We have 11 crystals of four elements and want one with a minimum direct gap of 3.08 eV, give or take 0.10 eV. The minimum direct gap is obtained from HSE06 calculations in the unnamed code, for one candidate after another.

The mean nearest-neighbour distance of each candidate is known from earlier calculations and is listed below.

\begin{tabular}{lr}
\hline
candidate & mean nearest-neighbour distance (Å) \\
\hline
ScAgSeS (R3m) & 2.682 \\
AlGaIn2Te4 (I-42m) & 2.827 \\
Hf4PdPt3Ge4 (P-43m) & 2.648 \\
ZnGaAsS (R3m) & 2.383 \\
AlInAu2O4 (R-3m) & 2.047 \\
BaSrPb2O6 (Imm2) & 2.239 \\
MgGaInTe4 (I-4) & 2.690 \\
LaZnPO (P4/nmm) & 2.425 \\
Al4CN2O (I-42m) & 1.905 \\
AlCu2BSe4 (I-4) & 2.208 \\
Ba2LaNbO6 (C2/m) & 2.173 \\
\hline
\end{tabular}

Earlier results for crystals of four elements show that those with a larger mean nearest-neighbour distance mostly have a smaller minimum direct gap. This guides the choice of the next candidate.

We start with BaSrPb2O6, whose minimum direct gap comes out as 0.87 eV.

Too low. The next candidate, Al4CN2O, has a smaller mean nearest-neighbour distance (1.905 Å) and gives 3.58 eV.

Fitting a straight line to the last two results gives a mean nearest-neighbour distance of about 1.967 Å for the target. The best match left is AlInAu2O4, with 2.047 Å, and it gives 3.01 eV.

The search is therefore over: this crystal meets the requirement.